## Dependence of the mean nearest-neighbour distance of LaAgSO (P3m1) on the biaxial strain in the (0001) plane

Calculations with PET-OMat-S, performed in UPET, are used to find the biaxial strain in the (0001) plane at which LaAgSO (P3m1) has a mean nearest-neighbour distance of 2.388 Å, allowing a deviation of 0.003 Å. Calculations are available only at the settings -1.6, -0.8, 0, +0.8 and +1.6 %.

The initial run is made at 0 % and gives 2.417 Å. The value so far is too high. Since stretching a crystal usually moves its atoms apart, the next run used -0.8 %, which gave 2.405 Å. From the last two runs, a linear estimate puts the target at roughly -1.93 %. At -1.6 %, the nearest setting available, the result is 2.388 Å. This meets the target of 2.388 Å within the tolerance, and the search concludes after three runs.